We want the share of Mo replaced by Ta that brings the lattice parameter a of WMo3 (Cmmm) to 3.1390 Å. A deviation of up to 0.0009 Å is accepted. The runs use PET-OMAD-S, in UPET. The available settings are 0, 3.7, 8.33 and 16.67 %. No others can be run.

The first run is at 16.67 %. It gives 3.1532 Å. The first setting was the outermost one available. Its value was too high. So the remaining choices all lie on one side. We try 3.7 % next and obtain 3.1387 Å. The target is met, so the search finishes.